For GaAs (wurtzite), the thickness of a film with (10-10) faces is sought that brings the band gap to 1.01 eV, within 0.04 eV, using revPBE+D3(BJ) calculations in Quantum ESPRESSO. The crystal structures were relaxed beforehand with LDA. Calculations are available only at 3.4, 6.9, 10.3 and 13.7 Å.

The search starts at 10.3 Å, which gives 1.11 eV. Above the target, and with one run the way to go is unclear. The run at 3.4 Å gives 1.87 eV.

The change went the wrong way, so the next run is at 13.7 Å, on the opposite side, yielding 1.02 eV. The value falls within the tolerance, and no further runs are needed.